Determination of the pressure at which CdTe (wurtzite) attains a target Debye temperature

For CdTe (wurtzite), the pressure giving a Debye temperature of 147 K, with a tolerance of 1 K, was searched for. The calculations were carried out at the PBEsol level using VASP. Calculations can be performed only at the following settings: 0, 1.5, 3 and 4.5 GPa.

The search was started at 0 GPa. The result was 159 K. A value above the target was obtained in the first run, which used a setting at one end of the range. The search is therefore continued on the one remaining side, with 3 GPa. The result is 147 K. The tolerance is met, and the search is concluded with two runs in total.